### Setting the density of HfAu2 (I4/mmm) by adjustment of pressure

Calculations with r2SCAN in VASP 6.6.1 are used to find the pressure that brings the density of HfAu2 (I4/mmm) to 17.780 g/cm³ within 0.060 g/cm³. Only the following settings can be evaluated: 0, 3, 6 and 9 GPa.

The search begins at 0 GPa, which gives 17.342 g/cm³. The value so far is too low. Since pressure raises the density, the next run uses 3 GPa, which gives 17.637 g/cm³. The previous step moved toward the target without reaching it. A run further on, at 6 GPa, yields 17.913 g/cm³. The search ends without a setting that satisfies the tolerance. Between the adjacent settings 3 GPa and 6 GPa the result crosses 17.780 g/cm³, but neither value is close enough. Of the two, 6 GPa comes closest with 17.913 g/cm³. Interpolating linearly, the target would be reached at about 4.6 GPa.